**Density of Ga5InSbAs5 (P3m1) as a function of biaxial strain in the (0001) plane**

The aim is to find the biaxial strain in the (0001) plane at which Ga5InSbAs5 (P3m1) has a density of 5.179 g/cm³ to within 0.020 g/cm³. Each run is an r2SCAN calculation in VASP 6.6.1. No settings other than -2.4, -1.2, 0, +1.2 and +2.4 % can be run.

The first run, at 0 %, gives 5.369 g/cm³.

The current value is too high. It is known that stretching a crystal usually lowers its density. Accordingly, +2.4 % comes next and yields 5.166 g/cm³.

With the result this close to 5.179 g/cm³, within the tolerance, no further runs are needed. The search took two runs.

The interpolated setting for exactly 5.179 g/cm³ is about +2.25 %.